For ZnNiCu2 (P4/mmm), the aim is to find the pressure at which the mean nearest-neighbour distance comes to 2.536 Å, within 0.004 Å, using PBE calculations in GPAW 26.7.0. Within this work, runs are possible at 0, 4, 8 and 12 GPa and at no other settings.

The first run, at 8 GPa, gives 2.508 Å.

It is known that pressure usually brings the atoms closer together. With the present value too low, the next run therefore uses 0 GPa, which yields 2.550 Å.

A straight line through the last two runs reaches the target at about 2.7 GPa. The nearest available setting is 4 GPa, and it gives 2.528 Å.

No setting reaches the target. The neighbouring settings 0 GPa and 4 GPa give results on either side of 2.536 Å, but neither lies within the tolerance. The closer of the two is 4 GPa, with 2.528 Å. A straight line between the two results reaches the target at about 2.5 GPa.